**A screen of crystals that contain copper by elastic constant C12**

Using PBEsol in VASP 6.6.1, we calculate the elastic constant C12 of 12 crystals that contain copper one by one until one reaches 82.29 GPa, within 8.00 GPa.

The following table collects the formation energy of the candidates from earlier calculations.

| candidate | structure | formation energy (eV/atom) |
|---|---|---|
| CuAgIrRu | P4mm | 0.154 |
| LuCuO3 | cubic perovskite | −1.797 |
| K2CuBr4 | P4/mmm | −1.236 |
| CuIr2 | I4/mcm | 0.430 |
| Ga2CuIr | Heusler | −0.214 |
| ZrAlCu2 | Heusler | −0.377 |
| Al3NiCu | P-3m1 | −0.424 |
| NbCu2Pt | P4/mmm | −0.001 |
| KCu4S3 | P4/mmm | −0.452 |
| TiCu4Ru | F-43m | −0.022 |
| Al2Cu | P4/mmm | −0.030 |
| Li2CuSb | Heusler | −0.280 |

To choose among the candidates, we use what earlier results for crystals that contain copper show: a higher formation energy mostly comes with a higher elastic constant C12. The first calculation, for K2CuBr4, gives an elastic constant C12 of 4.23 GPa. Since the result lies below the target, we turn to a crystal with a higher formation energy. This is KCu4S3, at −0.452 eV/atom, and it gives 25.14 GPa. The result falls short, and the next choice is TiCu4Ru, whose formation energy of −0.022 eV/atom is higher. It yields 134.57 GPa. The last two points, on a straight line, reach the target at a formation energy near −0.227 eV/atom. The nearest candidate still untried is Ga2CuIr (−0.214 eV/atom), which gives 180.99 GPa. The result for Ga2CuIr moved away from the target, against the rule of thumb, so the formation energy is not all that counts. The search continues. Since the result lies above the target, we turn to a crystal with a lower formation energy. This is Al3NiCu, at −0.424 eV/atom, and it gives 84.11 GPa. The search ends with this crystal, after five runs.